### Matching a required minimum direct gap within crystals that contain tungsten

Which of 11 crystals that contain tungsten has a minimum direct gap of 1.104 eV within 0.020 eV? Candidates are calculated one at a time with PBE in CP2K. Before these calculations, all structures had been relaxed with PBE+D3(BJ). Each candidate's mean atomic mass is available in advance, as listed:

```
candidate,structure,mean atomic mass (u)
WSeS,C2/m,98.3
W2SeS3,Cm,90.5
W3MoSe8,Pmm2,106.6
W4Se7S,P3m1,110.0
WMo3Se8,Pmm2,92.0
WMoTe4,C2/m,131.7
W3MoSe5S3,P3m1,94.9
W3MoSe2S6,P3m1,83.1
WMoSe3S,P3m1,91.5
W2Te3Se,P3m1,138.2
W2MoSe2S4,Cm,83.3
```

For crystals that contain tungsten, earlier results show that those with a higher mean atomic mass mostly have a smaller minimum direct gap. The next candidate is chosen on this basis. The search starts with WMoTe4, which gives 0.907 eV. Since the value falls short of the target, W4Se7S is chosen next for its lower mean atomic mass of 110.0 u. Result: 1.099 eV. This crystal is the one sought. The search is complete.